To find which of 16 crystals of three elements had a mean nearest-neighbour distance of 2.12 Å (tolerance 0.04 Å), I calculated the mean nearest-neighbour distance candidate by candidate using MACE 0.3.16 with MACE-MPA-0. The mean atomic mass of each candidate was already known and is listed below.

```
candidate  structure  mean atomic mass (u)
Ag2PdSn        F-43m                110.22
Li7NbO6           R3                 16.96
MgTiO3            Cm                 24.03
In2SbAs         P3m1                106.58
NaTaO2      P6_3/mmc                 58.98
MgAg2Pb     P6_3/mmc                111.81
ZnPb2N2       I4/mmm                101.56
ZrHf3Si4        Pmm2                 92.38
Ta3Nb4N7        C2/m                 72.32
MgSiO3          Pnma                 20.08
TaNb3P4         Pmmm                 72.95
SrBeO2          Cmcm                 32.16
Ta2Si3C5        P3m1                 50.62
SrWO4         I4_1/a                 55.91
LuTaO4         P-4m2                 69.99
Cr2CuO4       spinel                 33.08
```

In earlier results for crystals of three elements, the mean nearest-neighbour distance was mostly larger when the mean atomic mass was higher, which I used to pick the next candidate.

1. The search began with Ag2PdSn, for which I got 2.87 Å.
2. Too high, so I moved to a lower mean atomic mass and tried Cr2CuO4, whose mean atomic mass is 33.08 u. The result was 1.99 Å.
3. The last two points, on a straight line, pointed to a mean atomic mass of about 44.48 u. Among the remaining crystals, Ta2Si3C5 with 50.62 u was closest. It gave 1.95 Å.
4. The step to Ta2Si3C5 led away from the target, against expectation, so the mean atomic mass did not tell the whole story. The search continued. Since the value was too low, I went for LuTaO4, with a higher mean atomic mass of 69.99 u. It came out at 2.10 Å.

That matched the target of 2.12 Å within the tolerance, which made this crystal the answer.